Find, with PBEsol in VASP, the strain along [001] under uniaxial stress that gives MgS (rock salt) a maximum zone-centre phonon frequency without LO shift of 280 cm⁻¹ within 2 cm⁻¹. The available settings are -1.5, -1, -0.5 and 0 %, and no others.

At 0 %: 244 cm⁻¹. With the extreme setting the value is too low, which leaves settings on one side only. -1 % comes next and gives 269 cm⁻¹. Drawing a straight line through the last two results gives roughly -1.44 %. The closest setting, -1.5 %, yields 281 cm⁻¹. This lies within the tolerance. Done after three runs.